## Finding the share of Ta replaced by Sb at which Ta2O5 (Pmmn) reaches a target lattice parameter c

The lattice parameter c of Ta2O5 (Pmmn) should come to 3.842 Å, within 0.002 Å. Calculations in the unnamed plane-wave code with r2SCAN+rVV10 show at which share of Ta replaced by Sb this happens. Runs are possible only at 0, 6.25, 12.5 and 25 %.

The first try uses 12.5 % and yields 3.845 Å. The value lies above the target, and a single point gives no direction. We therefore try 25 % and get 3.837 Å. The target, 3.842 Å, falls between two neighbouring settings, 12.5 % and 25 %. Neither result lies within the tolerance, so no setting fits. 12.5 % comes nearest with 3.845 Å. By linear interpolation, the target corresponds to about 17.2 %.